The bulk modulus of 13 crystals of two elements is calculated one by one with LDA in the unnamed code until one comes to 215 GPa within 10 GPa.

Known volume per atom of the candidates, from earlier calculations:

| candidate | structure | volume per atom (Å³) |
|---|---|---|
| SiSe2 | Ibam | 25.9 |
| AlIr | CsCl type | 13.1 |
| SrO | P6_3/mmc | 19.2 |
| TiAl3 | I4/mmm | 15.2 |
| TiSi2 | Cmcm | 13.6 |
| CsH | rock salt | 28.4 |
| CoSi2 | fluorite | 12.2 |
| NiSi | P2_13 | 10.9 |
| TiO2 | I4_1/amd | 11.0 |
| YRh | CsCl type | 18.8 |
| SiO2 | Fd-3m | 16.7 |
| TiH2 | I4/mmm | 6.8 |
| HfO2 | fluorite | 10.4 |

Within crystals of two elements, earlier data link a larger volume per atom with a lower bulk modulus in most cases. This guides the choice, and the rule is not applied beyond crystals of two elements.

TiO2 comes first and gives 191 GPa.

Below target, so a smaller volume per atom is needed. HfO2, at 10.4 Å³, gives 283 GPa.

Too high: the search moves to a larger volume per atom, choosing NiSi (10.9 Å³). The result is 213 GPa.

This crystal is the one that was looked for. No further candidates are checked.